The task is to find the biaxial strain in the (001) plane for which the minimum optical phonon frequency of AlGa2P3 (I-4m2) equals 92 cm⁻¹, allowing 1 cm⁻¹. Runs are done with PBEsol in VASP. We are restricted to -1.5, -0.75, 0, +0.75 and +1.5 %. Any other setting cannot be run.

Run 1, at 0 %, gives 96 cm⁻¹. The value is too high, but a single run gives no direction. Tried +0.75 % next and got 98 cm⁻¹. A straight line through the last two runs reaches the target at about −1.50 %. Nearest available setting is −1.5 %, which gives 90 cm⁻¹. Drawing a straight line through the last two points puts the target near −0.94 %. The closest setting on offer is −0.75 %. Result: 93 cm⁻¹. That meets the target of 92 cm⁻¹ within tolerance. No further runs needed.